**Screening crystals of space group Cm for volume per atom**

Which of 12 crystals of space group Cm has a volume per atom of 21.62 Å³, to within 0.80 Å³? The volume per atom is obtained candidate by candidate from r2SCAN calculations in VASP 6.6.1.

For each candidate, the mean atomic mass is available in advance:

| candidate | mean atomic mass (u) |
|---|---|
| ZnGe2SnN4 | 48 |
| Ag2HgGeTe3Se | 119 |
| Zn3CuO4 | 40 |
| Y3AlGaIn3N8 | 51 |
| MgCd4HgSeS5 | 76 |
| Cu3SbTeS3 | 67 |
| Co2NiRhRu | 76 |
| Ba3SrSn2O8 | 62 |
| Zn5PbSe3S3 | 72 |
| Hf2Ti2CN3 | 63 |
| Ga2In2SbAs3 | 89 |
| ZnCd6Te6Se | 113 |

In earlier work on crystals of space group Cm, crystals with a higher mean atomic mass were mostly found to have a larger volume per atom. The search uses this tendency to select candidates.

For the first candidate, Hf2Ti2CN3, the calculation gives 10.77 Å³.

A result below the target calls for a crystal with a higher mean atomic mass. The next candidate, Ga2In2SbAs3 (89 u), gives 27.23 Å³.

The value lies above the target. The search therefore moves to Zn5PbSe3S3, with a lower mean atomic mass of 72 u, and obtains 23.28 Å³.

Joining the two latest results by a straight line gives a mean atomic mass of roughly 65 u for the target. Among those left, Cu3SbTeS3 (67 u) is nearest, and its result is 21.31 Å³.

This crystal thus meets the target of 21.62 Å³ within the tolerance and ends the search after four runs.